At which biaxial strain in the (001) plane does the strain normal to the plane of Si2GeN4 (Pm) reach 0.793 %, within 0.200 %? GFN1-xTB calculations in tblite are used to find out. Runs are available only at -2, -1, +1 and +2 %.

The first run, at +1 %, gives -0.837 %. The result so far is too low. Since a crystal that is stretched in a plane usually gets thinner across it, the next run uses -1 %, which gives 0.851 %.

The result matches the target of 0.793 % within the tolerance, so the search stops after two runs. Interpolation gives about -0.93 % as the setting for exactly 0.793 %.